Finding which of the 10 crystals of space group Cmmm that contain fluorine has a band gap of 2.3 eV, within 0.2 eV, meant calculating the candidates one after the other, which I did with HSE06@PBE in GPAW 26.7.0. For the structures, I took the ones previously relaxed with PBEsol.

For every candidate the mean atomic mass was already available, as the table below shows.

| candidate | mean atomic mass (u) |
|---|---|
| BeCdF4 | 33 |
| Rb2YTe2F | 89 |
| MgCdF4 | 35 |
| AuAsF4 | 58 |
| Mg3CdF8 | 28 |
| AgBiF4 | 65 |
| KAlF4 | 24 |
| ZnCdF4 | 42 |
| AgSbF4 | 51 |
| CaZnF4 | 30 |

For crystals of space group Cmmm that contain fluorine, earlier results show the mean atomic mass and band gap mostly move in opposite directions: where the mean atomic mass is higher, the band gap is mostly smaller. That guided the choice.

I started with Rb2YTe2F, whose band gap came out at 1.7 eV. This was too low, which called for a lower mean atomic mass. I chose AuAsF4 at 58 u, and the result was 1.7 eV. Being too low, the result pointed to a crystal with a lower mean atomic mass. That was ZnCdF4, at 42 u, with a result of 5.3 eV. From a straight line through the last two results I estimated a mean atomic mass of about 55 u, and AgSbF4, at 51 u, was the closest one still untried. Its result was 2.8 eV. The short answer is that we did not find it. Everything we have computed points to a mean atomic mass between 51 u and 58 u, and the rule guiding the search says the same, yet no remaining candidate sits in that interval. Across all four runs, the result that came closest was that of AgSbF4, with 2.8 eV.